**Memo: which of the crystals that contain oxygen meets the wanted maximum zone-centre phonon frequency without LO shift**

The question is which of 11 crystals that contain oxygen has a maximum zone-centre phonon frequency without LO shift of 581.89 cm⁻¹, within 20.00 cm⁻¹. I calculate the maximum zone-centre phonon frequency without LO shift with MACE-MPA-0 in MACE, one candidate at a time.

The table below lists the mean nearest-neighbour distance of each candidate from earlier calculations.

| candidate | mean nearest-neighbour distance (Å) |
|---|---|
| AlInCdO4 (Imma) | 2.02 |
| MgGeO3 (R-3) | 1.92 |
| SrLaNb2O6 (I-42m) | 2.17 |
| Hf2GeSnO8 (Cmmm) | 2.00 |
| Ba2TiPbO6 (Amm2) | 2.15 |
| Cd3CuO4 (C2/m) | 2.19 |
| Na3TaNb2O9 (Amm2) | 2.03 |
| ZrCdB2O6 (R-3) | 1.56 |
| LiBiO3 (C2/m) | 2.10 |
| Hf4Hg3SnO12 (Im-3) | 2.17 |
| Eu2TeO (R-3m) | 2.78 |

Earlier results for crystals that contain oxygen show that those with a larger mean nearest-neighbour distance mostly have a lower maximum zone-centre phonon frequency without LO shift. This relation guides the choice among the candidates.

1. First run: MgGeO3, giving 661.64 cm⁻¹.
2. The value lies above the target, which points to a larger mean nearest-neighbour distance. The next candidate is AlInCdO4, with 2.02 Å, and it yields 627.96 cm⁻¹.
3. That is too high, so the next candidate should have a larger mean nearest-neighbour distance. I chose LiBiO3, whose mean nearest-neighbour distance is 2.10 Å. It gives 572.12 cm⁻¹.

The result meets the target value 581.89 cm⁻¹, so this is the crystal I was looking for.